Going through crystals of space group P-4m2 to hit a chosen effective electron mass

Which of these 9 crystals of space group P-4m2 has an effective electron mass of 0.07 mₑ, within 0.01 mₑ? We find out by calculating effective electron mass for one candidate after another with r2SCAN+D3(BJ) in VASP. From earlier calculations we already know the band gap for every candidate. The table lists them.

```
candidate	band gap (eV)
MgZnCl4	4.8
Al2SbAs	1.1
Al3GaSb2P2	1.0
Cd2SeO	0.5
ZnHgSe2	0.4
Zn2SeO	1.0
AlInP2	1.9
Cd2TeS	1.0
CdCl2	3.4
```

So to pick the next candidate, we lean on what earlier results show for crystals of space group P-4m2: those with a larger band gap mostly have a larger effective electron mass.

First up is CdCl2: 0.37 mₑ.

Too high. Next is Cd2SeO, whose band gap is smaller at 0.5 eV, and it gives 0.07 mₑ.

That matches the target of 0.07 mₑ within the tolerance, so this crystal is the one we wanted.